Which of 10 crystals that contain oxygen has a bulk modulus of 118.06 GPa, within 4.00 GPa? The bulk modulus is calculated for one candidate at a time with MACE-MPA-0+D3(BJ) in MACE 0.3.16.

Earlier calculations give the following formation energies for the candidates.

```
candidate,structure,formation energy (eV/atom)
ZrO2,P4_2/nmc,-3.558
PbGeO3,Cmcm,-1.542
BaTiAl2O6,P4/mmm,-2.762
BaCaTi2O6,P4mm,-3.311
AlGaAu2O4,R-3m,-1.676
YBiS2O,P4/nmm,-1.891
MgZn3CdO5,R3m,-1.712
BaZrAl2O6,P4/mmm,-3.072
Rb2CdSeSO6,R-3m,-1.625
Ba3Sn2O7,I4/mmm,-2.542
```

Earlier results for crystals that contain oxygen show that those with a higher formation energy mostly have a lower bulk modulus, which guides the choice of candidates.

Calculation begins with BaZrAl2O6, whose bulk modulus is 183.03 GPa. Too high, so the search turns to a higher formation energy, choosing YBiS2O (-1.891 eV/atom), which gives 76.05 GPa. From the last two results, a linear estimate gives a formation energy of about -2.355 eV/atom. The closest candidate left is Ba3Sn2O7 (-2.542 eV/atom), which gives 117.92 GPa. The search ends here, as this crystal fulfils the requirement.